The task: among 8 crystals that contain nitrogen, find one with a transverse speed of sound of 4.941 km/s, give or take 0.090 km/s. Each candidate is calculated separately with MACE-MPA-0, using MACE. We already know the mean atomic mass of every candidate, as listed below.

| candidate | structure | mean atomic mass (u) |
|---|---|---|
| HfTa2Nb2N5 | I4mm | 80 |
| Mg4SiGe3N8 | P1 | 28 |
| Sc5InN6 | P2/m | 35 |
| HfN | rock salt | 96 |
| Si3Sn3N8 | Cc | 39 |
| AlGaB2N4 | P-42m | 22 |
| Ta3C2N | R32 | 97 |
| Hf5GeN8 | F-43m | 77 |

For crystals that contain nitrogen, earlier results show the mean atomic mass and the transverse speed of sound mostly moving in opposite directions, so a higher mean atomic mass suggests a lower transverse speed of sound. That guides our choice.

As a first try we take Si3Sn3N8. The calculated transverse speed of sound is 3.501 km/s. Being below the target, the result points to a lower mean atomic mass. For AlGaB2N4 (mean atomic mass 22 u), the calculation gave 5.622 km/s. Using a linear estimate through the last two points, we aim for a mean atomic mass of about 27 u. That leads us to Mg4SiGe3N8, with 28 u, and the result is 4.032 km/s. At this point the exercise has a clear outcome. Following the rule, the wanted crystal should have a mean atomic mass from 22 u to 28 u, but no untried candidate lies in that interval. Of the crystals we did compute, AlGaB2N4 came nearest, with 5.622 km/s. In all, the search took three runs.